**How to set the share of Hf replaced by Zr so that HfSe2 (CdI2 type) reaches a chosen density**

To find the share of Hf replaced by Zr that brings the density of HfSe2 (CdI2 type) to 6.345 g/cm³ (within 0.100 g/cm³), I ran a series of PBE+D3(BJ) calculations with VASP. The settings available are 0, 33.3, 66.7 and 100 %. No other values can be run.

Starting at 100 %, the run gives 5.664 g/cm³.

Too low on the first try, and that try was already at one end of the range. So the remaining candidates all lie on one side, and the next run uses 33.3 %, giving 7.014 g/cm³.

A straight line through the last two runs reaches the target at about 66 %. The nearest available setting is 66.7 %, which gives 6.337 g/cm³.

The result is within the tolerance around the target, which ends the search after three runs.